### Finding the pressure at which Ge3SnSe2S2 (Imm2) reaches the wanted lattice parameter c

The question is at which pressure the lattice parameter c of Ge3SnSe2S2 (Imm2) reaches 11.485 Å, within 0.010 Å. I answer it with PBE calculations in CP2K 2026.2. The available runs cover 0, 0.5, 1 and 2 GPa, with nothing in between.

The first run, at 0 GPa, gives 11.655 Å. At this point the result is too high, and pressure usually shortens the lattice parameters. That points to 1 GPa, and the run there gives 11.463 Å. The target lies between the results at 0 GPa and 1 GPa, so I try 0.5 GPa, which lies between them. It gives 11.512 Å. Although 11.485 Å falls between the results for the neighbouring settings 0.5 GPa and 1 GPa, neither of them comes within the tolerance, so the search ends without a match. Of the two, 1 GPa comes closest with 11.463 Å, and interpolating linearly between them puts the target near 0.78 GPa.